The task is to find which of 16 crystals that contain magnesium has a band gap of 5.3 eV, within 0.2 eV. The band gap is calculated for one candidate at a time, with HSE03 in VASP. The crystal structures were relaxed beforehand with PBEsol.

The mean atomic mass needs no calculation here. The known values are listed below.

| candidate | structure | mean atomic mass (u) |
|---|---|---|
| Mg4Te3Se | P-4m2 | 70 |
| MgHgSe2 | P-6m2 | 96 |
| Mg3As2 | Pn-3m | 45 |
| Mg2CdBi2 | P-3m1 | 116 |
| SrCaMg4Sb4 | C2/m | 71 |
| Mg4ZnCdO6 | Cm | 31 |
| MgTiO3 | R3m | 24 |
| Mg8Se3S5 | P3m1 | 37 |
| MgAl2S4 | spinel | 30 |
| MgSiN2 | Pna2_1 | 20 |
| Mg2Hg4Te3Se3 | P3m1 | 123 |
| Mg2HgTe2Se | I-4m2 | 97 |
| Mg2SeS | P-4m2 | 40 |
| MgGeN2 | Pna2_1 | 31 |
| Mg2SeS | R-3m | 40 |
| MgSc2S4 | spinel | 35 |

Earlier results cover crystals that contain magnesium. In them, a smaller band gap usually accompanies a higher mean atomic mass. That trend guides which candidate comes next.

A first calculation for MgHgSe2 gives 0.0 eV. The value falls short. A lower mean atomic mass should help. MgTiO3 has 24 u and gives 3.5 eV. The result is too low. Next comes MgSiN2, with a lower mean atomic mass of 20 u. Its value is 5.3 eV. This crystal is the one sought. The search ends.